The question is which of 10 crystals of two elements has a minimum direct gap of 2.04 eV, within 0.10 eV. The minimum direct gap is calculated for one candidate at a time with AM05 in Elk 10.4.9. Before these calculations, all structures were relaxed with PBEsol.

The candidates and their known mean atomic masses are listed below.

```
candidate,structure,mean atomic mass (u)
CdS,wurtzite,72.2
AlP,wurtzite,29.0
GaN,wurtzite,41.9
AlN,wurtzite,20.5
TlCl,rock salt,119.9
AlN,rock salt,20.5
SnO2,rutile,50.2
AlSb,wurtzite,74.4
ZnSe,wurtzite,72.2
AlAs,wurtzite,51.0
```

This search draws on earlier results for crystals of two elements. In those, the minimum direct gap was mostly smaller when the mean atomic mass was higher. The next candidate is chosen accordingly.

First, AlP is calculated. It gives 2.38 eV.

The value is too high. The search moves to a higher mean atomic mass. For GaN, with 41.9 u, the result is 1.98 eV.

This crystal meets the target of 2.04 eV. The search ends here.